The aim is to find the pressure at which the basal-plane lattice thermal conductivity at 300 K of GaAlAs2 (P-4m2) reaches 36.2 W/(m K), within 0.1 W/(m K). Calculations with PET-OMat-S in UPET 0.3.1 are used to answer this. Calculations are available only at the settings 0, 1, 2 and 3 GPa.

A first calculation at 0 GPa gives a value of 34.9 W/(m K).

The result of the first run, made at an end of the range, is too low. Only settings on one side are left, and 1 GPa comes next, giving 36.2 W/(m K).

The result falls within the tolerance, which ends the search after two runs.